To find the pressure for which the minimum optical phonon frequency of Cs4ZnCl6 (Im-3m) is 12.6 cm⁻¹ (within 1.0 cm⁻¹), I ran a series of PBEsol calculations in Quantum ESPRESSO 7.5. Only 0, 1.5, 3 and 4.5 GPa can be used as settings.

The first run, at 0 GPa, gives 36.5 cm⁻¹. First run: an extreme setting, and the value is too high. There is nothing further out in that direction, so the search moves the other way. 3 GPa gives 27.5 cm⁻¹.

The last step went in the right direction but not far enough, so I continued to 4.5 GPa. It gives 13.1 cm⁻¹. That is close enough to the target of 12.6 cm⁻¹, and no further runs were needed.